# Search over pressure for a given volume per atom of ScNbO4 (P-4m2)

Which pressure brings the volume per atom of ScNbO4 (P-4m2) to 10.251 Å³, within 0.030 Å³? Calculations with PBEsol, done in Quantum ESPRESSO, settle this. The available settings are 0, 3, 6 and 12 GPa. No other setting can be run.

First run at 0 GPa. Result: 10.408 Å³. Result so far: too high. From physics, pressure lowers the volume per atom. The search therefore continues with 3 GPa, which gives 10.243 Å³. This is close enough. The search stops. An interpolation between runs gives about 2.85 GPa for exactly 10.251 Å³.